**Search over biaxial strain in the (0001) plane for a chosen strain normal to the plane of YNb3C3 (P-6m2)**

Calculations with PBE in VASP are used to find the biaxial strain in the (0001) plane at which YNb3C3 (P-6m2) has a strain normal to the plane of −2.168 %, within 0.400 %. Only the settings -3, -1.5, +1.5 and +3 % are supported for runs.

At −3 %, the first run yields 2.411 %. The result is too high, and because a crystal that is stretched in a plane usually gets thinner across it, the search moves to +1.5 %. This run gives −2.165 %. The target of −2.168 % is met within the tolerance after two runs.